Target: a minimum optical phonon frequency of 298.46 cm⁻¹ (within 0.40 cm⁻¹) for WS2 (R3m). The biaxial strain in the (10-10) plane is varied and each setting is calculated with PBE+D3(BJ) in VASP. The answer is limited to the computed settings, which are -2, -1, 0, +1 and +2 %.

The search begins at 0 % with a result of 295.66 cm⁻¹. This is too low, and one run does not show which way to go, so a second run is made at +1 %. It gives 292.73 cm⁻¹. A straight line through the last two runs reaches the target at about −1.0 %. The nearest available setting, −1 %, gives 297.12 cm⁻¹. Drawing a straight line through the last two runs puts the target near −1.6 %. The closest available setting is −2 %, which gives 298.51 cm⁻¹. This meets the target: at −2 % the result is 298.51 cm⁻¹, after four runs.